# The lattice parameter a of Si4SnC5 (R3m) as a function of pressure, and where it meets the target

For Si4SnC5 (R3m), we look for the pressure that brings the lattice parameter a to 3.133 Å, allowing a tolerance of 0.003 Å. Each run is a calculation with r2SCAN in the unnamed code. The calculations are limited to a fixed set of settings, namely 0, 3, 6, 9 and 12 GPa, and no values in between are available.

The first calculation is done at 0 GPa. It gives 3.176 Å. The value so far is too high. Since pressure usually shortens the lattice parameters, the next setting should lie on the side this indicates, and so we take 6 GPa, which gives 3.146 Å.

Treating the last two runs as lying on a straight line, the target falls at about 8.6 GPa. At 9 GPa, the nearest available setting, we find 3.132 Å. That lies within the tolerance of the target, so the search ends here.

The following table gathers the runs from the preceding steps, kept in their original order.

| pressure (GPa) | a (Å) |
|---|---|
| 0 | 3.176 |
| 6 | 3.146 |
| 9 | 3.132 |